## The biaxial strain in the (0001) plane at which Ga2O3 (R-3c) attains a specified maximum zone-centre phonon frequency without LO shift

For Ga2O3 (R-3c), the question is which biaxial strain in the (0001) plane yields a maximum zone-centre phonon frequency without LO shift of 704 cm⁻¹, within 3 cm⁻¹. The answer is sought through PBEsol calculations performed with the unnamed plane-wave code. The admissible settings are limited to -2.4, -1.2, 0, +1.2 and +2.4 %.

The run at 0 % returns 672 cm⁻¹. Being too low, the result calls for a second run to establish the direction. At +2.4 %, the value is 639 cm⁻¹. A straight line through the last two runs reaches the target at about -2.3 %. The nearest available setting, -2.4 %, gives 705 cm⁻¹. With this result inside the tolerance, the search stops.

The complete record of runs, in the order in which they were made, is as follows.

```
strain (%)	max. phonon at Γ, no LO shift (cm⁻¹)
0	672
2.4	639
-2.4	705
```